The task was to set the biaxial strain in the (100) plane so that In3AsP2 (I-4m2) had a volume per atom of 26.882 Å³, within 0.060 Å³. Calculations with PET-OMat-S in UPET 0.3.1 answered it. We could run the calculations at -1.6, -0.8, 0, +0.8 and +1.6 % and at no other settings.

At 0 %, the first run gave 27.483 Å³. Stretching a crystal usually gives it more volume. The value so far was too high, so this fixed the side to search. We ran −1.6 % and obtained 26.900 Å³. That fell within the tolerance. No further run was needed.